### Search over biaxial strain in the (001) plane for a target maximum atomic spin moment in Co2NiSn2S2 (C2/m)

The task was to find the biaxial strain in the (001) plane at which the maximum atomic spin moment of Co2NiSn2S2 (C2/m) reached 0.374 μB, within 0.010 μB. This was determined with PBE calculations in VASP. Runs were restricted to -2.25, -1.5, -0.75 and 0 %.

The search started at -1.5 %, which gave 0.467 μB.

The result exceeded the target, and a single run did not show which way to go. A second run at -2.25 % gave 0.372 μB.

The tolerance was met, and the search ended here.